Setting the shortest interatomic distance of Ti (P6/mmm) by varying the biaxial strain in the plane normal to [001]

For Ti (P6/mmm), the shortest interatomic distance depends on the biaxial strain in the plane normal to [001]. The aim is a shortest interatomic distance of 2.70 Å, within 0.01 Å. We calculate it with PBE in the unnamed code. The choice of setting is limited. A run can be made at -3.15, -0.94, 0, +2.05, +3.32 and +3.52 % only.

The search starts at 0 %, which gives 2.65 Å.

So far the result is too low. It is known that stretching a crystal usually moves its atoms apart. The search therefore moves to +3.52 %. The value there is 2.74 Å.

A straight line through the two latest results suggests about +1.96 %. Since +2.05 % is the nearest setting, we run there. It gives 2.70 Å.

This lies within the tolerance of the target, so the search ends.